# Choosing the strain along [001] under uniaxial stress that gives AlAs (zinc blende) a wanted volume per atom

The task is to find the strain along [001] under uniaxial stress that gives AlAs (zinc blende) a volume per atom of 23.245 Å³. The result may differ from the target by 0.010 Å³. Each run uses PBE+D3 in CP2K. Calculations are available only at -1.6, -0.8, 0, +0.8 and +1.6 %.

At 0 %, the first run gives 23.121 Å³. The current value is too low. From physics, stretching a crystal usually gives it more volume. The search therefore moves to +0.8 %. This run gives 23.184 Å³. A straight line through the last two runs reaches the target at about +1.57 %. The nearest available setting is +1.6 %. It gives 23.250 Å³. This is within the tolerance of the target. The search stops here.